Screening crystals of space group P4/mmm for a target density

Using the unnamed code with PBE, the density is calculated for one of 14 crystals of space group P4/mmm after another, until one comes within 0.400 g/cm³ of 5.287 g/cm³. The mean atomic mass of each candidate is already known and listed below.

| candidate | mean atomic mass (u) |
|---|---|
| SrCdCl4 | 57 |
| Zr4W | 110 |
| Te | 128 |
| AlInAsP3 | 52 |
| PtB | 103 |
| Be2Pd | 41 |
| PdRu2B4 | 50 |
| Mo2Ge | 88 |
| CoSi | 44 |
| Cd3HgO4 | 75 |
| Al6CoRu5 | 61 |
| Ru4Sn | 105 |
| LaAs | 107 |
| NiPt5 | 172 |

Among crystals of space group P4/mmm, a higher mean atomic mass has mostly gone with a higher density in earlier results. That is a useful guide for picking the next candidate.

Starting with CoSi, the calculation gives 6.727 g/cm³.

That is too high, so the next candidate has a lower mean atomic mass: Be2Pd, with 41 u. It gives 5.282 g/cm³.

That is close enough to 5.287 g/cm³, which makes this the crystal the search was after.